Question: for which biaxial strain in the (110) plane is the volume per atom of CsAu (CsCl type) equal to 36.892 Å³, within 0.100 Å³? I settle it with calculations at the PBEsol level in Quantum ESPRESSO. Only the following settings can be computed: -2.4, -1.2, 0, +1.2 and +2.4 %.

The first run, at +1.2 %, gives 36.315 Å³. +2.4 % is the next setting I try, because the value is too low and stretching a crystal usually gives it more volume. It yields 36.905 Å³. This satisfies the tolerance, so no further run is needed. Interpolation between the runs places exactly 36.892 Å³ near +2.37 %.